### Adjustment of thickness of a film with (001) faces to set the minimum direct gap of MgO (rock salt)

The thickness of a film with (001) faces is sought at which MgO (rock salt) has a minimum direct gap of 4.012 eV, with a tolerance of 0.010 eV. Calculations with r2SCAN in VASP 6.6.1 decide the question. Only the settings 4.2, 6.3, 8.4 and 10.5 Å can be computed.

The first run, at 10.5 Å, gives 4.297 eV. An extreme setting was used first and gave a value above the target. The search is thus confined to the settings on the opposite side, of which 8.4 Å is taken next. It yields 4.245 eV. The last step moved in the right direction but not far enough, so the next run is at 6.3 Å, further on. It gives 4.152 eV. The previous step did not go far enough, so the setting is moved on in the same direction, to 4.2 Å. This gives 4.011 eV. The result lies within the tolerance, so the search ends here.

Every run from the preceding description appears in the table below, in sequence.

\begin{tabular}{lr}
\hline
thickness (Å) & minimum direct gap (eV) \\
\hline
10.5 & 4.297 \\
8.4 & 4.245 \\
6.3 & 4.152 \\
4.2 & 4.011 \\
\hline
\end{tabular}